Among 15 point defects in crystals that contain nitrogen, one with a defect formation energy of 6.62 eV, within 0.30 eV, is sought. Calculations use PET-OMat-S in UPET, one candidate per run.

For each candidate, outward shift of the neighbours is already available from earlier calculations:

```
candidate  crystal structure                                                                             defect  mean outward shift of neighbours (Å)
HfTiN                 Pmn2_1                                                Ti-on-Hf antisite, cell of 24 atoms                                   0.0
Ge2SiN4                   Cc                                         Ge vacancy (site 1 of 2), cell of 27 atoms                                   0.0
ZnSiN2                  R-3m                                                       Si vacancy, cell of 27 atoms                                   0.2
Zr2HfN3                 P2/m                                         Zr vacancy (site 2 of 3), cell of 23 atoms                                   0.1
CrMoN2                  Pmm2                                                Cr-on-Mo antisite, cell of 32 atoms                                   0.0
GaB2AsN2                  Cm                                          N vacancy (4-fold site), cell of 35 atoms                                   0.6
Cu4BN2Cl              P4/mmm                                                        N vacancy, cell of 31 atoms                                  -0.2
CrMoCN                  Pmm2                                                Mo-on-Cr antisite, cell of 32 atoms                                   0.0
Hf4Al2CN               P-3m1                                                  C-on-N antisite, cell of 32 atoms                                   0.0
Nb3CN2                 P-6m2                                 Nb vacancy (next to 3 C and 3 N), cell of 23 atoms                                   0.1
ScInN2                  R-3m                                         N vacancy (next to 6 In), cell of 31 atoms                                   0.0
AlBN2                   P3m1  B vacancy (site 2 of 2), −2% biaxial strain in the (0001) plane, cell of 31 atoms                                   0.2
HfTiNbN3                Imm2                                                Nb-on-Ti antisite, cell of 30 atoms                                   0.1
Al2GaInN4                 Pm                                         Al vacancy (site 2 of 2), cell of 31 atoms                                   0.3
Al6PN5                    Cm                                         Al vacancy (site 2 of 6), cell of 35 atoms                                   0.2
```

For point defects in crystals that contain nitrogen, earlier results show that those with a larger outward shift of the neighbours mostly have a higher defect formation energy. The next candidate is chosen on this basis.

1. The search starts with the Nb vacancy in Nb3CN2, which gives 5.04 eV.
2. To raise the value, a crystal with a larger outward shift of the neighbours is taken: the B vacancy in AlBN2, at 0.2 Å. Its result is 6.76 eV.

The target of 6.62 eV is met by this crystal, and the search stops here.